Finding the biaxial strain in the (10-10) plane that gives Ge (P6_3/mmc) a target density

This section finds the biaxial strain in the (10-10) plane that gives Ge (P6_3/mmc) a density of 4.98 g/cm³. The tolerance is 0.02 g/cm³. r2SCAN calculations in the unnamed code are used. Only the settings 0, +1.2, +2.4 and +3.6 % can be used.

First run: 0 %, giving 5.29 g/cm³. So far the value is too high. We know that stretching a crystal usually lowers its density. The search therefore moves to +2.4 % and obtains 5.08 g/cm³. A straight line through the last two runs reaches the target at about +3.5 %. The nearest available setting is +3.6 %. It gives 4.98 g/cm³. The result meets the target of 4.98 g/cm³ within the tolerance. The search ends after three runs.